To find which of 16 films that contain titanium has a density of states near the Fermi level within 0.040 states/eV per atom of 1.250 states/eV per atom, I calculated the candidates in turn with PBEsol, using VASP 6.6.1. Here is the mean nearest-neighbour distance for each candidate, taken from earlier calculations:

| candidate | crystal structure | film | mean nearest-neighbour distance (Å) |
|---|---|---|---|
| TiC(10-10) | P6_3/mmc | 12.4 Å | 2.0431 |
| TiTaCo2Si2(100) | Pmn2_1 | 5.5 Å | 2.3542 |
| HfTiN(010) | Cmmm | 7.5 Å | 2.1058 |
| Li2TiFeO4(001) | – | 8 Å, Fe at the surface | 1.9935 |
| ZrTiSi2(100) | Pmn2_1 | 5.5 Å | 2.4853 |
| TiTaNi2Si4(001) | – | 10 Å, Ta at the surface | 2.3513 |
| Ti3In(0001) | P6_3/mmc | 9.5 Å | 2.7756 |
| ZrHfTi2N4(100) | I4/mmm | 6.6 Å | 2.1183 |
| ZrTi4N5(001) | I4/m | 6.5 Å | 2.0500 |
| Ti4Co5Si6(110) | – | 9 Å, Ti at the surface | 2.2878 |
| Sc3Ti2N5(001) | – | 11 Å, Ti at the surface | 2.0843 |
| Ti3Sn(001) | Cmcm | 9.4 Å | 2.7506 |
| TiNbCN(11-20) | R3m | 9.2 Å | 2.0752 |
| TiAl2Ni3(11-20) | P-3m1 | 4.1 Å | 2.4051 |
| TiAlCo2(110) | P4/mmm | 4.1 Å | 2.3848 |
| NaLiTi2O4(010) | C2/m | 5.8 Å | 1.9680 |

For films that contain titanium, previous results suggest that a larger mean nearest-neighbour distance tends to mean a higher density of states near the Fermi level, and I picked candidates accordingly.

For Li2TiFeO4(001), my first calculation, I got 0.323 states/eV per atom.

Too low. Next I took Ti3Sn(001), whose mean nearest-neighbour distance is larger (2.7506 Å), and got 1.373 states/eV per atom.

Too high. Next I took ZrTiSi2(100), whose mean nearest-neighbour distance is smaller (2.4853 Å), and got 0.554 states/eV per atom.

The search has come up empty. From what I have computed so far, and from the rule that steered the search, the mean nearest-neighbour distance of the crystal we are after ought to lie between 2.4853 Å and 2.7506 Å. None of the untried candidates has a value there. For Ti3Sn(001) I found 1.373 states/eV per atom, which is the closest result.